At which biaxial strain in the (001) plane does the Debye temperature of Sc3AlN4 (I4/mmm) come to 941.7 K, within 2.0 K? To answer this, PBEsol calculations are run in Quantum ESPRESSO 7.5 at several settings. Runs are available only at the following settings: -1, -0.5, 0, +0.5 and +1 %.

At −1 %, the first calculation gives 949.5 K. The first run used the setting at one end of the available range, and its result was too high. Only settings on one side of it remain, so the next run uses 0 %, which gives 932.1 K. From the last two runs, a linear estimate puts the target at about −0.55 %. The run is made at −0.5 %, the nearest available setting, and gives 940.9 K. With this result inside the tolerance, the workflow stops, having used three runs in total.